Finding the biaxial strain in the (0001) plane that gives Si7SnC8 (P3m1) a chosen band gap

I want to find the biaxial strain in the (0001) plane at which Si7SnC8 (P3m1) has a band gap of 1.17 eV, within 0.03 eV. For this I use r2SCAN+SOC in the unnamed plane-wave code. I should add that the structures themselves were relaxed earlier with r2SCAN, not with the method used for these values. I can only run the calculation at -2.4, -1.2, 0, +1.2 and +2.4 %, so I will restrict the search to these settings.

At −2.4 % I obtain 0.81 eV.

Since the first run sat at the edge of the range and fell short, I can only move in one direction. I take −1.2 % and obtain 1.00 eV.

The linear estimate from the last two runs is about −0.1 %. The nearest setting I can use is 0 %, and there I obtain 1.16 eV.

That is within the tolerance, so I stop here.

The table below lists all the runs I have just described, in the order in which I made them.

| strain (%) | band gap (eV) |
|---|---|
| −2.4 | 0.81 |
| −1.2 | 1.00 |
| 0 | 1.16 |